Using PET-OMAD-S in UPET, I calculated the Debye temperature for one candidate at a time, to find which of 12 crystals of space group P-4m2 that contain selenium reaches 342.85 K within 8.00 K.

Earlier calculations provide the mean nearest-neighbour distance for all of the candidates, which I list here.

<table>
<tr><th>candidate</th><th>mean nearest-neighbour distance (Å)</th></tr>
<tr><td>Zn4Se3S</td><td>2.398</td></tr>
<tr><td>Hg4Se3S</td><td>2.616</td></tr>
<tr><td>HgCdSe2</td><td>2.640</td></tr>
<tr><td>LiIn3As2Se2</td><td>2.589</td></tr>
<tr><td>Cd4Se3S</td><td>2.596</td></tr>
<tr><td>Be4Te3Se</td><td>2.366</td></tr>
<tr><td>ZnBeSe2</td><td>2.294</td></tr>
<tr><td>In3AgAs2Se2</td><td>2.618</td></tr>
<tr><td>In3CuSb2Se2</td><td>2.629</td></tr>
<tr><td>Be2SeS</td><td>2.140</td></tr>
<tr><td>MgZnSe2</td><td>2.482</td></tr>
<tr><td>Hg2SeS</td><td>2.577</td></tr>
</table>

Among crystals of space group P-4m2 that contain selenium, a larger mean nearest-neighbour distance has mostly gone together with a lower Debye temperature in earlier results, and this guided the search. The first calculation, for In3AgAs2Se2, gave 203.16 K. As the value was too low, I moved to Zn4Se3S, whose mean nearest-neighbour distance of 2.398 Å is smaller. It gave 288.00 K. A linear estimate from the last two results gives a mean nearest-neighbour distance of about 2.256 Å. The closest remaining candidate is ZnBeSe2, with 2.294 Å, which gave 342.10 K. That result identifies the crystal I was looking for, and no further candidates were examined.